Finding the strain along [110] under uniaxial stress that gives PbTiO3 (P4mm) a target transverse strain

This workflow looks for the strain along [110] under uniaxial stress that brings the transverse strain of PbTiO3 (P4mm) to −0.508 %, with a tolerance of 0.050 %. The calculations use revPBE in Quantum ESPRESSO 7.5. Runs are available only at the following settings: -1.5, -0.75, +0.75 and +1.5 %.

At −1.5 %, the first calculation gives 0.528 %.

The current result is too high. Since a crystal that is stretched in one direction usually shrinks across it, the next setting is chosen on the side that corrects this, which is −0.75 %. It gives 0.286 %.

A linear estimate from the last two results places the target near +1.71 %. The next run is therefore at +1.5 %, the closest setting available, and it gives −0.510 %.

That is close enough to the target of −0.508 %, and the search stops after three runs.